Using MACE-MPA-0+D3(BJ) in MACE 0.3.16, candidates among 9 crystals of three elements are calculated one by one until one has an elastic constant C11 within 9.00 GPa of 133.49 GPa.

For each candidate, earlier calculations provide the formation energy:

| candidate | structure | formation energy (eV/atom) |
|---|---|---|
| CdHg4S5 | I-4m2 | -0.30 |
| Ce2SnO6 | P-3m1 | -2.99 |
| ZnHgS2 | R3m | -0.50 |
| Mg2PbI6 | R3m | -1.24 |
| Zn2PbI6 | R3m | -0.83 |
| CsZnCl3 | cubic perovskite | -1.67 |
| BiPTe2 | P3m1 | 0.02 |
| NaNbO3 | R-3 | -2.61 |
| LuYO3 | P3m1 | -3.81 |

To choose the next candidate, use the trend seen earlier for crystals of three elements: those with a higher formation energy mostly have a lower elastic constant C11. The first candidate is LuYO3, with an elastic constant C11 of 276.35 GPa. The result lies above the target, so CsZnCl3, whose formation energy is higher at -1.67 eV/atom, is tried. It gives 63.72 GPa. By a linear estimate from the last two results, the target lies at a formation energy near -2.37 eV/atom. Closest among the rest is NaNbO3, at -2.61 eV/atom, which gives 180.04 GPa. Result: no crystal found. From the results so far and the rule that guided the search, the wanted crystal should have a formation energy between -2.61 eV/atom and -1.67 eV/atom, yet none of the untried candidates falls in that range. The closest result was that of NaNbO3, with 180.04 GPa.